### MgCdS2 (R3m): volume per atom against biaxial strain in the (0001) plane

Which biaxial strain in the (0001) plane brings the volume per atom of MgCdS2 (R3m) to 25.2 Å³? We accept results within 0.1 Å³. Each run is done with UPET at the PET-OMat-S level. Runs can be done at -2, -1, 0, +1 and +2 % and nowhere else. Any answer has to come from one of these settings.

At -1 %, the first calculation gives 24.3 Å³. So far the result is too low. From physics, stretching a crystal usually gives it more volume. The next setting is chosen on the side this points to. +1 % gives 24.9 Å³. Drawing a straight line through the last two results gives about +2.0 %. The next run is at +2 %, the nearest option. The result is 25.2 Å³. This value is close enough to the target of 25.2 Å³. The search took three runs.